Search among crystals that contain magnesium for a target shear modulus

Which of 11 crystals that contain magnesium has a shear modulus of 33.38 GPa, within 3.00 GPa? The shear modulus is calculated with PBEsol in VASP 6.6.1, one candidate at a time. The mean nearest-neighbour distance of each candidate, known from earlier calculations, is listed below.

| candidate | structure | mean nearest-neighbour distance (Å) |
|---|---|---|
| MgAl3B8 | Pmmm | 1.95 |
| MgS | NiAs type | 2.59 |
| MgHgTe2 | P4/mmm | 2.98 |
| Mg8Si3Sn | Pm-3m | 2.77 |
| Mg4GeSnO8 | P2/m | 1.98 |
| BaMg2Si2 | I4/mmm | 2.77 |
| MgHgSe2 | P-6m2 | 2.63 |
| MgZn3O4 | P4/mmm | 2.12 |
| Mg4SiSn | P4/mmm | 2.80 |
| Mg4TlAg3 | Im-3m | 2.91 |
| LiMgAs | half-Heusler | 2.66 |

For crystals that contain magnesium, earlier results link a larger mean nearest-neighbour distance to a lower shear modulus in most cases. The choice follows this rule.

For Mg4GeSnO8, the first candidate, the shear modulus is 90.70 GPa. This is too high, so the next candidate has a larger mean nearest-neighbour distance: LiMgAs, with 2.66 Å. It gives 37.36 GPa. Too high. Next is a crystal with a larger mean nearest-neighbour distance: BaMg2Si2, at 2.77 Å. It gives 41.01 GPa. BaMg2Si2 gives a result further from the target, contrary to the rule of thumb. So more than mean nearest-neighbour distance matters. A larger mean nearest-neighbour distance should lower the result, so Mg4TlAg3 (2.91 Å) follows and gives 22.49 GPa. The last two results, joined by a straight line, suggest a mean nearest-neighbour distance of about 2.83 Å. The nearest candidate still available is Mg4SiSn at 2.80 Å. It gives 33.79 GPa. That is close enough to the target, and this crystal is the one looked for.